**The maximum zone-centre phonon frequency without LO shift of Li (R-3m) as a function of strain along [0001] under uniaxial stress: locating a target value**

The question is at which strain along [0001] under uniaxial stress the maximum zone-centre phonon frequency without LO shift of Li (R-3m) reaches 275.2 cm⁻¹, within 1.0 cm⁻¹. We answer it with PBEsol calculations in VASP. In this protocol, the allowed settings are fixed to -1, 0, +1 and +2 %. Intermediate settings cannot be run.

At −1 %, the first calculation gives 290.7 cm⁻¹.

Because the opening run was made at an extreme setting and already gave a value that is too high, the search can only move in one direction. We continue with +1 %, which yields 274.9 cm⁻¹.

With this, the target of 275.2 cm⁻¹ is met within the tolerance, and the search stops.

For reference, interpolation between the runs gives about +0.96 % for exactly 275.2 cm⁻¹.